The question is which of 14 crystals of space group I-4 has a band gap of 2.71 eV, within 0.10 eV. Candidates were calculated one after another with LDA using Quantum ESPRESSO 7.5. The candidates are listed below together with their formation energy, as determined in earlier calculations.

| candidate | formation energy (eV/atom) |
|---|---|
| Pd3P | −0.49 |
| AlCu2BSe4 | −0.36 |
| TiSi5N8 | −1.42 |
| Pd3As | −0.35 |
| HgAl2Se4 | −0.67 |
| Al5As4P | −0.49 |
| In5As4P | −0.20 |
| HfTiGe2O8 | −2.83 |
| SrCaTiPtO6 | −2.73 |
| ZnAlCdAgS4 | −0.81 |
| ZnAlGaSe4 | −0.70 |
| Ca2TiGeN4 | −1.29 |
| Pd3Sb | −0.35 |
| LiAgB2S4 | −0.66 |

For crystals of space group I-4, earlier results indicate that the band gap is mostly smaller where the formation energy is higher. This was taken into account when the candidates were chosen. For Pd3Sb, the first candidate, the calculation gave 0.00 eV. As the value fell short of the target, SrCaTiPtO6, whose formation energy is lower at −2.73 eV/atom, was calculated next and gave 1.02 eV. This result is too low, so a candidate with a lower formation energy was taken next: HfTiGe2O8, with a formation energy of −2.83 eV/atom. It gave 2.71 eV. The result matches the target of 2.71 eV, and the search among the crystals was ended.